## Electron affinity of Sc2GeTe3Se (Imm2) as a function of thickness of a film with (100) faces

For Sc2GeTe3Se (Imm2), which thickness of a film with (100) faces gives an electron affinity of 4.072 eV, within 0.008 eV? Each run is a PBE calculation in the unnamed code. Runs can be made only at 5.8, 8.7, 11.6 and 14.5 Å. Settings in between cannot be run.

A first calculation at 14.5 Å yields 4.238 eV.

The first run used a setting at one end of the range. Its result was too high. Only settings on one side remain. The next run uses 11.6 Å and gives 4.190 eV.

The step was in the right direction. It was too small. At 8.7 Å the value is 4.167 eV.

The value moved toward the target but did not reach it. A run further on, at 5.8 Å, gives 4.069 eV.

The target was 4.072 eV. This result is within the tolerance, so the search ends.